Problem: at which pressure does the band gap of BN (P-6m2) reach 6.432 eV, within 0.006 eV? Calculations with PBE0 in VASP 6.6.1 answer this. The crystal structures had been relaxed with rev-vdW-DF2 beforehand. Admissible settings: 0, 1.5, 3 and 6 GPa. No intermediate values can be computed.

At 6 GPa, the first run yields 6.308 eV. The first run lies at a limit of the range, and its result is too low. Only one direction is left. The run at 1.5 GPa gives 6.417 eV.

Right direction, too short a step. The next run, at 0 GPa, gives 6.445 eV. The search ends without a match. The neighbouring settings 0 GPa and 1.5 GPa give results on either side of 6.432 eV, and both lie outside the tolerance. The nearer of the two is 0 GPa (6.445 eV). Linear interpolation places the target at about 0.7 GPa.